# Search among crystals that contain magnesium for a crystal with a prescribed band gap

The search concerned 11 crystals that contain magnesium. A band gap of 0.909 eV, with a tolerance of 0.100 eV, was to be found, and the candidates were calculated one at a time at the AM05 level with Quantum ESPRESSO. Structural relaxation had been performed with PBEsol before the calculations reported here. The mean atomic mass, already known for each candidate, is listed in the following table.

| candidate | structure | mean atomic mass (u) |
|---|---|---|
| Mg2Cd4Te3Se3 | P3m1 | 93 |
| Mg3BeO4 | I-42m | 18 |
| Mg3P2 | P-3m1 | 27 |
| MgO | wurtzite | 20 |
| Mg2SiGeO6 | Cm | 25 |
| Mg4Te3Se | P-6m2 | 70 |
| Mg2ZnHgTe2S2 | Cm | 79 |
| Mg4TeS3 | P3m1 | 40 |
| MgZnSe2 | R3m | 62 |
| MgReBiSb | I4/mmm | 135 |
| Mg2GeO4 | spinel | 26 |

For crystals that contain magnesium, it was found earlier that the band gap is mostly smaller where the mean atomic mass is higher. This trend is used in selecting candidates.

MgZnSe2 was calculated first, yielding a band gap of 1.618 eV. A result above the target was obtained, so Mg4Te3Se was selected, having a higher mean atomic mass of 70 u. The calculation gave 0.978 eV. This crystal is therefore the one that was sought, and the search is ended.